Choosing the strain along the line at right angles to a shortest lattice vector under uniaxial stress for a target band gap in BiSb3Te3Se3 (single layer)

This section looks for the strain along the line at right angles to a shortest lattice vector under uniaxial stress that brings the band gap of BiSb3Te3Se3 (single layer) to 0.793 eV within 0.010 eV. Each run is a PBEsol calculation in VASP 6.6.1. You can pick from 0, +1, +2 and +3 %, and no other settings are possible for the runs.

Starting at +3 %, we obtain 0.581 eV. The first run used the setting at one end of the range, and its result was too low. That leaves only the settings on one side, so the next run uses +2 %, which gives 0.653 eV.

From the last two runs, a linear estimate puts the target at roughly +0.1 %. We run at 0 %, as close as we can get, and obtain 0.789 eV. This value is close enough to the target, and we stop after three runs.